We search 15 films with (110) faces that contain nitrogen for a minimum direct gap of 1.71 eV. The tolerance is 0.10 eV. Candidates are calculated one after the other with PBEsol in Quantum ESPRESSO.

The mean nearest-neighbour distance of the candidates, from earlier calculations, is listed below.

| candidate | crystal structure | film | mean nearest-neighbour distance (Å) |
|---|---|---|---|
| LaTaN2O(110) | Fmmm | 11.2 Å | 2.061 |
| Ga5B2N7(110) | – | 11 Å, B at the surface | 1.770 |
| Al5Ga2N7(110) | – | 11 Å, Ga at the surface | 1.871 |
| Sc4GaN5(110) | C2/m | 5.9 Å | 1.995 |
| GaN(110) | zinc blende | 8.0 Å | 1.902 |
| InAlN2(110) | I-42d | 10.0 Å | 1.922 |
| In2AsN(110) | – | 9 Å, N at the surface | 2.289 |
| GaIn2N3(110) | – | 11 Å, Ga at the surface | 2.034 |
| AlN(110) | zinc blende | 6.2 Å | 1.825 |
| CdCN2(110) | I-42d | 6.9 Å | 1.448 |
| B3P2N(110) | – | 10 Å, N at the surface | 1.765 |
| InN(110) | zinc blende | 5.3 Å | 2.082 |
| MgSiN2(110) | I-42d | 4.9 Å | 1.767 |
| ZrNF(110) | half-Heusler | 3.6 Å | 2.044 |
| YSc4N5(110) | I4/m | 15.3 Å | 2.150 |

Among films with (110) faces that contain nitrogen, those with a larger mean nearest-neighbour distance mostly have a smaller minimum direct gap, according to earlier results. The search uses this trend. We start with YSc4N5(110). It gives 0.29 eV. Since the value is too low, we try Al5Ga2N7(110). Its mean nearest-neighbour distance of 1.871 Å is smaller. The result is 2.50 eV. By a straight line through the last two points, the target lies near a mean nearest-neighbour distance of 1.971 Å. We take Sc4GaN5(110), with 1.995 Å, and obtain 1.09 eV. A linear estimate from the last two results points to a mean nearest-neighbour distance near 1.940 Å. The closest remaining candidate is InAlN2(110) (1.922 Å). Its result is 1.20 eV. Since this is too low, a crystal with a smaller mean nearest-neighbour distance is taken next: GaN(110), with a mean nearest-neighbour distance of 1.902 Å, which gives 1.67 eV. It meets the target within the tolerance. The search ends after five runs.